To establish the pressure that gives ZrHfMo4 (F-43m) a volume per atom of 17.274 Å³, within 0.050 Å³, a series of PBEsol calculations is run in the unnamed code. Calculations are available only at 0, 5, 10 and 15 GPa.

A first calculation at 0 GPa yields 17.674 Å³. Pressure lowers the volume per atom, as is known. As the value so far is too high, the search continues with 5 GPa, which produces 17.270 Å³. This lies within the tolerance, and no further runs are required.